## Finding a crystal with a given volume per atom among crystals that contain cadmium

Among 9 crystals that contain cadmium, we look for one with a volume per atom of 26.1 Å³, within 1.0 Å³. The volume per atom is calculated for one candidate at a time with MACE-MPA-0+D3(BJ) in MACE 0.3.16. The mean atomic mass needs no new calculation, since it is known for every candidate. Here it is.

| candidate | structure | mean atomic mass (u) |
|---|---|---|
| CdHg3I3Br5 | Pmm2 | 124.53 |
| CdPbSeS | R3m | 107.66 |
| Sc4ZnCdO8 | F-43m | 34.69 |
| Cd3H4O5 | P-3m1 | 35.10 |
| CdTiO3 | R-3 | 41.65 |
| Al2CdSe4 | spinel | 68.89 |
| MgCd3TeSe2S | Pm | 84.89 |
| Cd2PbI6 | R3m | 132.60 |
| MgZnCd2Se4 | Cm | 78.80 |

Earlier results for crystals that contain cadmium show that those with a higher mean atomic mass mostly have a larger volume per atom as well. This trend guides the choice among the candidates.

For Sc4ZnCdO8, tried first, the volume per atom is 12.5 Å³. To bring the value up toward the target, we take MgZnCd2Se4, with a higher mean atomic mass of 78.80 u. Its result is 26.6 Å³. The value now falls within the accepted range around the target, so this is the crystal the search was after.